**Which pressure gives LuAuGe (P6_3mc) the wanted lattice parameter a**

The question is at which pressure the lattice parameter a of LuAuGe (P6_3mc) reaches 4.357 Å, within 0.005 Å. I answered it with r2SCAN calculations in the unnamed code. Runs are restricted to the following settings: 0, 4, 8 and 12 GPa.

At 0 GPa, the first calculation gives 4.395 Å. So far the value is too high. The next setting follows from the fact that pressure usually shortens the lattice parameters, which points to 8 GPa. Its result is 4.324 Å. From the last two runs, a linear estimate lands at about 4.3 GPa. At 4 GPa, the closest setting available, the result is 4.356 Å. That meets the target within the tolerance, and the search ends there.